# A beginner's guide to choosing among crystals that contain oxygen by band gap

Which of 11 crystals that contain oxygen has a band gap of 1.85 eV, within 0.07 eV? We calculate the band gap with PBE+D3 in GPAW, one candidate at a time. Here is the volume per atom for each candidate, as found in earlier calculations.

```
candidate          volume per atom (Å³)
KBrO3 (R3m)                       17.58
AlInO3 (R-3c)                     10.17
Mg3ZnO4 (Cmmm)                     9.50
Mg2Ga3InO8 (R-3m)                 11.32
CeO2 (fluorite)                   13.44
CO2 (P6_222)                       8.18
SrCeO3 (P3m1)                     15.41
MgO (zinc blende)                 12.08
Li2ZnGe2O6 (P2)                   14.57
LiHO (Cmcm)                        7.63
Ag2O (Pn-3m)                      18.36
```

A useful pattern from earlier results: among crystals that contain oxygen, a larger volume per atom mostly comes with a smaller band gap. We will use this as a guide. Starting with Mg2Ga3InO8, we get a band gap of 2.57 eV. The result is above the target. Following the rule of thumb, we move to a larger volume per atom and choose MgO (12.08 Å³), which gives 3.58 eV. With MgO, the search moved away from the target despite the rule of thumb. The volume per atom does not decide everything, and we continue. To bring the value down toward the target, we try SrCeO3, with a larger volume per atom of 15.41 Å³. The result is 1.89 eV. This is within the tolerance of the target, so this crystal is the one we were looking for.